This search looked among 8 point defects in crystals that contain tantalum for one with a defect formation energy of 2.4 eV, within 0.1 eV. Candidates were calculated one after another using PET-OMat-S in UPET. Before the search, the maximum shift of a host atom of each candidate was already known from earlier calculations:

```
candidate,crystal structure,defect,max. shift of a host atom (Å)
TiTaAl2,C2/m,"Ta-on-Al antisite (next to 4 Al, 4 Ta and 4 Ti), cell of 36 atoms",0.0
Ti3TaN4,P-3m1,"Ta-on-Ti antisite (site 2 of 2), cell of 32 atoms",0.0
TaTeS,F-43m,"Ta vacancy, cell of 23 atoms",0.4
TiTaNb2C2,P3m1,"Nb-on-Ta antisite, cell of 24 atoms",0.0
TaNb3,Fm-3m,"Ta vacancy, cell of 31 atoms",0.1
TaWSi2C4,P3m1,"Ta vacancy, cell of 31 atoms",0.2
Ta3NbC4,Cmmm,"Ta vacancy (site 1 of 2), cell of 31 atoms",0.1
Li2TaNbO6,R3,"Li-on-Ta antisite, cell of 40 atoms",0.3
```

Candidates were chosen using a trend seen in earlier results for point defects in crystals that contain tantalum, where a larger maximum shift of a host atom mostly came with a higher defect formation energy.

The first calculation, for the Nb-on-Ta antisite in TiTaNb2C2, gave a defect formation energy of 0.2 eV. The value fell short of the target, so the search moved to a larger maximum shift of a host atom, taking the Ta vacancy in TaNb3 (0.1 Å). It gave 2.4 eV. With this, the crystal matching 2.4 eV had been found, after two runs.